Which of 12 crystals that contain aluminium has a transverse speed of sound of 2.01 km/s, within 0.05 km/s? Each candidate is calculated in turn. The calculations use PET-OMAD-S in UPET.

Known values of the mean atomic mass for the candidates are these.

```
candidate      structure  mean atomic mass (u)
ScAl2In3N6            Cm                    44
AlInSe3         P6_3/mmc                    76
AlGaInAs3           Imm2                    73
Al4Ga3InAs2P6         Cm                    48
AlAg8             I4/mmm                    99
AlGaSbAs            Pmm2                    73
AlInS3                Cc                    48
Al4Ga2Sb3As3          Cm                    70
GaAl3As4              Pm                    56
Al5B2As7             R3m                    49
TiAl3               Cmmm                    32
TaAl2W5            P-4m2                   144
```

Earlier results for crystals that contain aluminium show a trend. Those with a higher mean atomic mass mostly have a lower transverse speed of sound. This guides the choice. The rule applies only to crystals that contain aluminium.

GaAl3As4 is calculated first. Its transverse speed of sound is 2.94 km/s. This lies above the target. The search moves to a higher mean atomic mass. The candidate is AlAg8 (99 u), and it gives 1.96 km/s. It matches the target of 2.01 km/s. The search stops after two runs.